The aim is to find, among 11 crystals that contain sulfur, one with a minimum direct gap of 4.191 eV within 0.100 eV. Candidates are calculated one by one using PBE in GPAW. The crystal structures were relaxed beforehand with PBEsol.

Each candidate's mean atomic mass has already been determined and is shown in the following table.

```
candidate	structure	mean atomic mass (u)
Na2Zn2CS	P4mm	36.80
Sc2GaInS6	P-6m2	46.68
Cd5HgTe5S	Cm	119.39
Tl3AsS3	R3m	112.03
ZnHgSnSe2S2	C2	86.68
CaMgS2	R-3m	32.13
CdSO4	I-4	34.74
CaZrCu2S4	Pc	48.33
GeSn2Te2S	P3m1	99.55
Mg4CdS5	P3m1	36.99
Te8S	C2	116.98
```

The search draws on a trend seen in earlier results for crystals that contain sulfur, where a higher mean atomic mass mostly comes with a smaller minimum direct gap.

The first candidate is ZnHgSnSe2S2, with a calculated minimum direct gap of 0.947 eV.

Since the value is too low, CdSO4 is tried next because of its lower mean atomic mass of 34.74 u. Its result is 4.128 eV.

This is the crystal the search was looking for, so it ends here.